### Finding the strain along [111] under uniaxial stress at which CeZrNi4 (F-43m) reaches a target density

We wanted to find the strain along [111] under uniaxial stress at which the density of CeZrNi4 (F-43m) came to 9.02 g/cm³, within 0.01 g/cm³, and answered this with PBEsol calculations in VASP. Runs could be carried out only at 0, +1, +2 and +3 %, so the search was restricted to these settings.

The search started with a run at 0 %, which gave 9.13 g/cm³.

At this stage the value was too high. It is known that stretching a crystal usually lowers its density. The search therefore continued with +1 %, and the result was 9.09 g/cm³.

The linear estimate from the last two runs was about +2.7 %. The closest setting available was +3 %, and it gave 9.02 g/cm³.

The result was close enough to 9.02 g/cm³, within the tolerance, and the search stopped here.